A target density of 3.103 g/cm³, with a tolerance of 0.020 g/cm³, is set for BP (zinc blende). The required biaxial strain in the (111) plane is located by calculations with PBEsol+D3(BJ) in VASP 6.6.1. Runs are restricted to -4.5, -3, -1.5 and 0 %.

At -4.5 %, a value of 3.328 g/cm³ is obtained in the first run. The value obtained so far is too high. Since stretching a crystal usually lowers its density, -3 % was run next, and 3.238 g/cm³ was obtained. Since the target was approached but not reached, the next run is made further on, at -1.5 %, giving 3.151 g/cm³. A straight-line estimate through the last two points gives about -0.7 %. The nearest available setting is 0 %, and it yields 3.067 g/cm³. Between the adjacent settings -1.5 % and 0 % the result passes 3.103 g/cm³, but neither run is within the tolerance. The search therefore ends with no setting found. 3.067 g/cm³, for 0 %, is the closest value, and a straight line between the two results reaches 3.103 g/cm³ at about -0.6 %.